Surface energy across films with (010) faces: search for a target value

Among 8 films with (010) faces, we look for a surface energy of 0.491 J/m², to within 0.020 J/m², running RPBE in SIESTA 5.4.2 for one candidate after another. The mean nearest-neighbour distance of each candidate is known from earlier calculations, as listed below.

```
candidate,crystal structure,film,mean nearest-neighbour distance (Å)
NiCu4Ag(010),Cm,3.7 Å,2.5161
PtOsO4(010),Cmmm,9.7 Å,1.9912
Ta2O5(010),Cmmm,19.7 Å,1.9512
Ga3SbP2(010),Imm2,18.2 Å,2.4665
GaIn2Sb2As(010),Imm2,20.2 Å,2.7133
In3AsP2(010),Imm2,12.8 Å,2.6199
CuAuSn8(010),C222,17.7 Å,2.8478
HfWO4(010),Cmmm,10.5 Å,2.0105
```

Guiding the choice is a trend from earlier results for films with (010) faces: those with a larger mean nearest-neighbour distance mostly have a lower surface energy. The first candidate is Ga3SbP2(010), and its surface energy comes out as 0.646 J/m². That is too high, so a crystal with a larger mean nearest-neighbour distance is next: In3AsP2(010), whose mean nearest-neighbour distance is 2.6199 Å. It gives 0.503 J/m². The search ends here, after two runs: this crystal meets the target, 0.491 J/m².